Searching crystals that contain germanium for one with a wanted effective electron mass

I looked for a crystal with an effective electron mass of 0.30 mₑ, within 0.02 mₑ, among 10 crystals that contain germanium, working through them one at a time with r2SCAN in VASP. For the structures, I took the ones previously relaxed with PBEsol. The following table gives the band gap of all the candidates, as found in earlier calculations.

| candidate | band gap (eV) |
|---|---|
| Si2Ge3SnN8 (Pm) | 2.694 |
| TiGeO4 (Cmmm) | 1.729 |
| SiGeSn2O8 (Immm) | 2.235 |
| HfGeO4 (F-43m) | 5.119 |
| SiGe2SnO8 (Pmmm) | 2.248 |
| ZrSi4GeN8 (Pm) | 3.030 |
| CaAg2GeO4 (I-42m) | 0.766 |
| SiGeO4 (Pmn2_1) | 3.669 |
| HfGeO4 (Pmn2_1) | 2.738 |
| Ba4SiGe3O12 (P1) | 4.345 |

For crystals that contain germanium, earlier results show the band gap and effective electron mass mostly rise together: where the band gap is larger, the effective electron mass is mostly larger as well. That guided the choice.

My first choice was ZrSi4GeN8, and its effective electron mass turned out to be 0.83 mₑ. To bring the value down, the next candidate needed a smaller band gap, so I took CaAg2GeO4 (0.766 eV), which gave 0.30 mₑ. That makes this crystal the one being looked for, and the search stops here.